# Which strain along [001] under uniaxial stress gives HfO2 (P4_2/nmc) the wanted density

At which strain along [001] under uniaxial stress does the density of HfO2 (P4_2/nmc) come to 10.531 g/cm³, within 0.020 g/cm³? This was answered with r2SCAN calculations in VASP 6.6.1. Runs were possible only at 0, +1.5, +3 and +4.5 %.

Run 1 was made at 0 % and gave 10.656 g/cm³. It is known that stretching a crystal usually lowers its density. Because the current value was too high, +1.5 % was chosen next. It gave 10.529 g/cm³.

That met the target of 10.531 g/cm³ within the tolerance, which closed the search. Between the runs, 10.531 g/cm³ itself corresponded to about +1.48 %, by interpolation.